I want the strain along [001] under uniaxial stress at which the minimum direct gap of InBN2 (P-4m2) reaches 0.66 eV, within 0.02 eV. I calculate it with PBEsol in Quantum ESPRESSO. My choice is limited to -1.5, 0, +1.5 and +3 %.

The first run, at 0 %, gives 0.78 eV. The value is too high, and one run gives no direction. Second run at −1.5 %: 0.87 eV.

A linear estimate gives about +2.0 %. I take +1.5 %, the nearest setting, and get 0.67 eV. This is close enough to 0.66 eV. The search ends after three runs.